We look for a density of states near the Fermi level of 0.692 states/eV per atom, within 0.040 states/eV per atom, among 13 films that contain magnesium. The density of states near the Fermi level is calculated with PBEsol in Quantum ESPRESSO 7.5, one candidate at a time. Earlier calculations give the mean nearest-neighbour distance of each candidate. Here they are.

```
candidate          crystal structure                     film  mean nearest-neighbour distance (Å)
YMgRu(010)                      Cmcm                    9.1 Å                                2.749
Mg5Mn2Zn3O10(001)                  –  11 Å, Mn at the surface                                2.104
La2MgCd(110)                       –  11 Å, Mg at the surface                                3.284
Mg5Zn3Cu2O10(001)                  –  11 Å, Cu at the surface                                2.101
MgAlB4(100)                     Immm                    6.1 Å                                1.898
LiMgSn(110)             half-Heusler                    9.0 Å                                2.761
Mg3Sc(111)                         –   8 Å, Mg at the surface                                3.134
MgMnGe(100)                   P4/nmm                    7.7 Å                                2.524
MgZnAu2(110)                       –   9 Å, Zn at the surface                                2.730
MgZn2(10-10)                P6_3/mmc                    4.5 Å                                2.663
Mg2MnB6(001)                    C2/m                   18.4 Å                                1.915
YMgTl(10-10)                   P-62m                    6.5 Å                                2.942
Mg2CdAu(110)                 Heusler                    9.4 Å                                2.822
```

Earlier results for films that contain magnesium link the two properties: a larger mean nearest-neighbour distance mostly comes with a higher density of states near the Fermi level. This holds for films that contain magnesium, and we use it to guide the choice.

The first candidate is YMgRu(010). Its density of states near the Fermi level comes out as 1.052 states/eV per atom. We are above the target. So we look for a smaller mean nearest-neighbour distance. MgMnGe(100), at 2.524 Å, gives 0.673 states/eV per atom. The search is over after two runs: this crystal is the one we were looking for.